The question is which of 13 point defects in crystals that contain silver has a defect formation energy of 1.14 eV, within 0.09 eV. I calculated the defect formation energy for one candidate at a time, with PBEsol in VASP 6.6.1. Here is the maximum shift of a host atom of each candidate, taken from earlier calculations.

```
candidate   crystal structure                                                                        defect  max. shift of a host atom (Å)
Cu3Ag2Se4               P-43m                                    Ag vacancy (site 2 of 2), cell of 35 atoms                          0.289
AgBiS2                   R-3m                                                  Bi vacancy, cell of 27 atoms                          0.292
InAg3                    Cmmm  Ag-on-In antisite, +0.5% biaxial strain in the (110) plane, cell of 32 atoms                          0.034
LiInAg2               Heusler                                                  In vacancy, cell of 31 atoms                          0.221
Ti2Ag2SiGe             Pmn2_1                                    Ti vacancy (7-fold site), cell of 23 atoms                          0.143
CaHfAg2Sn4             P4/mmm                          Ag vacancy (next to 4 Ca and 8 Sn), cell of 31 atoms                          0.086
ZnAg3                P6_3/mmc                                           Ag-on-Zn antisite, cell of 24 atoms                          0.026
LiYAgP2                  Pmmm                                            Y-on-Li antisite, cell of 30 atoms                          0.231
AgBr                rock salt                                             Cu interstitial, cell of 33 atoms                          0.207
AgSbS2                   C2/c                    Ag-on-S antisite (next to 2 Ag and 1 Sb), cell of 32 atoms                          0.762
Ag5Pb2O6                P-31m                                    Ag vacancy (3-fold site), cell of 25 atoms                          0.077
Ta3Ag                   Pm-3n                                           Ta-on-Ag antisite, cell of 32 atoms                          0.017
BaAlAgH6                F-43m                                                  Al vacancy, cell of 35 atoms                          0.336
```

Earlier results for point defects in crystals that contain silver show that those with a larger maximum shift of a host atom mostly have a higher defect formation energy. I used that to choose among the candidates. I started with the Ti vacancy in Ti2Ag2SiGe, which gives 1.92 eV. The value is too high. Next came the Ta-on-Ag antisite in Ta3Ag, with a smaller maximum shift of a host atom of 0.017 Å. That gives -1.86 eV. A straight line through the last two points suggests a maximum shift of a host atom of about 0.117 Å. So I took the Ag vacancy in CaHfAg2Sn4, at 0.086 Å, the closest remaining match. That gives 0.30 eV. I stopped the search after three runs without a match. We were aiming for 1.14 eV. The results and the search rule put the wanted maximum shift of a host atom between 0.086 Å and 0.143 Å. No candidate left untried has a maximum shift of a host atom in that window. The closest was the Ti vacancy in Ti2Ag2SiGe, with 1.92 eV.